The goal here is to find the share of Se replaced by S at which YCuSeO (P4/nmm) has an effective electron mass of 0.255 mₑ, within 0.004 mₑ. We answer this with PBEsol, using the unnamed plane-wave code. You may choose only among 0, 25, 50, 75 and 100 %, since no other settings can be run.

A first calculation at 100 % yields 0.315 mₑ. The first run was made at an extreme setting, and the result was above the target. This leaves settings on one side only. We therefore try 75 % next and obtain 0.298 mₑ. The last step went the right way but not far enough. The next run goes further, to 50 %, and gives 0.273 mₑ. Following a straight line through the last two points, the target should lie near 32 %. So the next run is at 25 %, the closest setting, and gives 0.254 mₑ. The run at 25 % gives 0.254 mₑ, which is close enough to 0.255 mₑ. In total, the search took four runs.